At which pressure does ZnSiN2 (R3m) reach a lattice parameter a of 2.984 Å, within 0.004 Å? We answer this with r2SCAN calculations in VASP. Any run has to use one of 0, 5, 10 and 15 GPa.

We start at 0 GPa and obtain 3.055 Å.

The value so far is too high. Since pressure usually shortens the lattice parameters, the next run uses 5 GPa, which gives 3.030 Å.

Linearly, the last two runs point to about 14.2 GPa. Running at 15 GPa, the nearest available, yields 2.985 Å.

That is close enough to the target of 2.984 Å, and the search stops here.